## Selecting from crystals that contain carbon a crystal of given band gap

This section follows a search among 11 crystals that contain carbon for a band gap of 1.204 eV, within 0.200 eV, in which the candidates are calculated one at a time with MS2 in GPAW.

As a starting point, the following table lists the mean nearest-neighbour distance for each candidate, as known from earlier calculations.

```
candidate,structure,mean nearest-neighbour distance (Å)
Ge3C,P-4m2,2.164
SnC,zinc blende,2.181
RbSrCO3F,P-6m2,1.849
LiGaC,half-Heusler,2.159
Al4SeCN2,I-42m,1.998
BC2N,P222_1,1.546
HfC,NiAs type,2.357
NaCNO,R3m,1.505
SiC,zinc blende,1.890
Hf3CN2,P-3m1,2.266
LiBC,P6_3/mmc,1.842
```

Earlier results for crystals that contain carbon show that those with a larger mean nearest-neighbour distance mostly have a smaller band gap. This guides the choice among the candidates.

The search starts with NaCNO, and the result is 4.820 eV. This is too high, so a crystal with a larger mean nearest-neighbour distance comes next: LiGaC, whose mean nearest-neighbour distance is 2.159 Å. It gives 1.039 eV. This meets the target 1.204 eV within the tolerance, and the search among the crystals concludes after two runs.